Notes on biaxial strain in the (100) plane and the target band gap of BiSbTe2Se (C2/m)

Question: at which biaxial strain in the (100) plane does the band gap of BiSbTe2Se (C2/m) reach 0.159 eV, within 0.010 eV? Calculations with r2SCAN+D3(BJ) in GPAW are used to find out. We can set up runs at -0.8, 0, +0.8 and +1.6 % and at no other setting.

Beginning with 0 %, the value comes out at 0.300 eV.

Too high so far, and one run does not show which way to go. A second run at +1.6 % gives 0.159 eV.

With 0.159 eV at +1.6 %, the search ends.